This experiment searches 9 crystals that contain tellurium for a lattice thermal conductivity at 300 K of 8 W/(m K), with a tolerance of 1 W/(m K). The lattice thermal conductivity at 300 K of each candidate is obtained separately with PET-OMat-S in UPET.

The candidates and their Debye temperature, as obtained in earlier calculations, are set out below.

| candidate | structure | elastic Debye temperature (K) |
|---|---|---|
| MgHgTe2 | I-42d | 150.6 |
| Cd3TeSeS | Imm2 | 182.6 |
| Cd4TeSe3 | P-43m | 176.2 |
| Cd5Te4Se | R3m | 160.6 |
| SrTe | rock salt | 203.6 |
| ZnCd2Te2Se | I-4m2 | 178.7 |
| Zn2Cd2Te3Se | P3m1 | 180.3 |
| BaTe | rock salt | 168.1 |
| CaTe | rock salt | 243.0 |

Earlier work on crystals that contain tellurium shows that a higher Debye temperature is mostly found together with a higher lattice thermal conductivity at 300 K, and this is used to direct the search.

1. The search starts with Cd3TeSeS, which gives 4 W/(m K).
2. Since the value lies below the target, CaTe is chosen for its higher Debye temperature of 243.0 K. Its result is 9 W/(m K).

The result matches the target of 8 W/(m K), so this crystal is the one looked for, found after two runs.